The task is to find, among 12 crystals of space group P4/mmm, one with an effective electron mass of 0.34 mₑ (within 0.01 mₑ). Candidates are calculated one by one using PBE in Quantum ESPRESSO.

Earlier calculations give the minimum direct gap for each candidate:

```
candidate  minimum direct gap (eV)
Ca2TaInO6                    2.830
NaLaZr2O6                    3.365
Cs2TaNbO6                    1.397
CdPbF4                       3.551
YHF2                         4.136
K6IBrO2                      0.972
SrSc2HfO6                    1.784
BaSc2HfO6                    1.694
CaSc2HfO6                    1.794
Ba3ZnP2S                     0.862
Li2Hf2O5                     2.637
CsYHf2O6                     3.326
```

We can use a trend seen before in crystals of space group P4/mmm: a larger minimum direct gap mostly comes with a larger effective electron mass. It points to the next candidate.

The search opens with CaSc2HfO6, whose effective electron mass is 0.60 mₑ.

That is too high, so next is a crystal with a smaller minimum direct gap. This is K6IBrO2, at 0.972 eV, and it gives 0.34 mₑ.

That fits the target of 0.34 mₑ. The crystal is found after two runs.